Search over biaxial strain in the (0001) plane for a set in-plane stress in H4NF (P6_3mc)

At what biaxial strain in the (0001) plane does the in-plane stress of H4NF (P6_3mc) reach -0.21 GPa, within 0.04 GPa? Calculations with LDA in the unnamed code answer this. Runs are available only at -1, -0.5, +0.5 and +1 %.

At +0.5 %, the first result is 0.20 GPa. The value so far is too high. It is known that more stretching needs more tensile stress. The next setting is therefore -1 %. It gives -0.37 GPa. By a straight line through the last two results, the target lies at about -0.58 %. -0.5 % is the nearest setting that can be used. It gives -0.19 GPa. The search ends here, after three runs. The result is within the tolerance.